### Searching over the strain along [100] under uniaxial stress for a wanted volume per atom in CoB (Pnma)

The target for CoB (Pnma) is a volume per atom of 7.48 Å³, within 0.01 Å³. The setting to find is the strain along [100] under uniaxial stress, and PBEsol calculations in VASP are used for it. The choice is limited to -3.6, -2.4, -1.2 and 0 %. Settings in between can't be run.

A first run at 0 % comes out at 7.52 Å³.

The value so far is too high. Since stretching a crystal usually gives it more volume, the next setting to try is −2.4 %. It gives 7.45 Å³.

The linear estimate from the last two runs is about −1.4 %. The closest available setting is −1.2 %, and it gives 7.48 Å³.

Good enough. The search is finished.

Here are the runs from this text, listed in order.

```
strain (%),volume per atom (Å³)
0,7.52
-2.4,7.45
-1.2,7.48
```